Locating the biaxial strain in its plane at which MnCdCl4 (single layer) attains a target mean nearest-neighbour distance

Calculations with PBEsol+U, performed in VASP, are used to determine the biaxial strain in its plane at which the mean nearest-neighbour distance of MnCdCl4 (single layer) equals 2.5877 Å to within 0.0010 Å. Calculations are available only at the following settings: 0, +1.2, +2.4 and +3.6 %.

Starting at 0 %, one obtains 2.5587 Å. So far the value is too low. It is known that stretching a crystal usually moves its atoms apart. The search therefore moves to +2.4 %, and the result is 2.5773 Å. A linear estimate from the two latest runs gives approximately +3.7 %. The nearest available setting is +3.6 %, where the result is 2.5874 Å. This agrees with the target of 2.5877 Å within the tolerance, and the search ends after three runs.